This study searches among 10 crystals that contain barium for one with a mean nearest-neighbour distance of 2.09 Å, to within 0.03 Å, calculating candidates one by one with r2SCAN in the unnamed code. The mean atomic mass is already known for each candidate and is listed in the following table.

```
candidate           mean atomic mass (u)
BaPt4O8 (R-3m)                     80.43
Ba2AuPtAs2 (P-6m2)                136.09
BaHgSe2 (R-3m)                    123.97
Ba3SrO8 (Immm)                     52.30
Ba2TaSbO6 (P4/mmm)                 67.34
BaAu2 (P6/mmm)                    177.09
BaPb3O4 (I4mm)                    102.87
Ba2ZrNbO6 (Fm-3m)                  55.48
Ba3HfSn2O9 (P-3m1)                 64.79
BaLaNi2O6 (P4/mmm)                 48.96
```

Among crystals that contain barium, a higher mean atomic mass has mostly gone together with a larger mean nearest-neighbour distance in earlier results, and the search uses this as a guide.

We begin with BaHgSe2, for which the calculation gives 2.64 Å.

Since the last result is too high, Ba2ZrNbO6 is chosen next for its lower mean atomic mass of 55.48 u. The calculation gives 2.22 Å.

As the result exceeds the target, we turn to a crystal with a lower mean atomic mass, namely BaLaNi2O6 (48.96 u), which yields 2.07 Å.

This crystal is therefore the one that was looked for, and the search ends here.